This section locates the thickness of a hydrogen-capped film with (10-10) faces at which the calculated minimum direct gap of SiGe (wurtzite) equals 1.00 eV, within 0.02 eV. All runs use PBEsol in Quantum ESPRESSO 7.5. Calculations are available only at 6.8, 10.1, 13.5 and 16.9 Å.

The first run, at 16.9 Å, gives 0.53 eV. The first run used a setting at one end of the available range and gave a value below the target, so only settings on one side remain. The next run, at 13.5 Å, gives 0.61 eV. The result moved toward the target without reaching it. A run further on, at 6.8 Å, returns 0.99 eV. This lies within the tolerance, and the search ends after three runs.